What biaxial strain in the (0001) plane brings the band gap of WS2 (P6_3/mmc) to 0.643 eV, within 0.010 eV? This was settled by calculations with PW91, using GPAW 26.7.0. All structures used here had first been relaxed with PBE+D3(BJ). No runs can be made at settings other than -1.5, 0, +1.5 and +3 %.

First, a run at 0 % was made, giving 0.875 eV. Too high a value was obtained, and one run does not show which way to go. A second run at +3 % gave 0.641 eV. The tolerance is met by this value, so the search was concluded.